To find the biaxial strain in the (100) plane that gives BC2N (Pmm2) a band gap of 3.034 eV within 0.007 eV, I ran a series of G0W0@PBE calculations with ABINIT. Before these calculations, I relaxed the crystal structures with PBE. Only a fixed set of settings could be run, namely -2.25, -1.5, -0.75 and 0 %.

My first calculation was made at 0 % and gave 2.977 eV.

At the extreme setting used first, the result came out too low. This left settings on one side only, and the following run, at -0.75 %, gave 3.031 eV.

This falls within the tolerance, and the search was complete.